### Tuning the minimum optical phonon frequency of CuBS2 (I-42d) by biaxial strain in the (001) plane

This search concerns CuBS2 (I-42d): which biaxial strain in the (001) plane gives a minimum optical phonon frequency of 107.43 cm⁻¹, within 0.90 cm⁻¹? Each run is a PBEsol calculation in VASP. The settings available for the runs are -2.4, -1.2, 0, +1.2 and +2.4 %, and no others.

Run one is at 0 %. It gives 100.03 cm⁻¹. This falls short of the target. A second run at -1.2 % shows how the value responds, giving 104.00 cm⁻¹. From the last two runs, a linear estimate points to -2.2 %. Rounding to the nearest available setting, we run at -2.4 % and obtain 106.86 cm⁻¹. The result matches the target within the tolerance, so we stop here.